## Tuning the density of BaZrCuO4 (I4mm) by pressure

The density of BaZrCuO4 (I4mm) should come to 6.562 g/cm³, within 0.020 g/cm³. I search over the pressure, with PBEsol in Quantum ESPRESSO. Runs are possible at 0, 2, 4 and 8 GPa only.

I start at 0 GPa. It gives 6.385 g/cm³.

The value so far is too low. Since pressure raises the density, I moved to 2 GPa, which gave 6.472 g/cm³.

A straight line through the last two runs reaches the target at about 4.1 GPa. The nearest setting available is 4 GPa, which gives 6.555 g/cm³.

This result is within the tolerance, so no further runs are needed.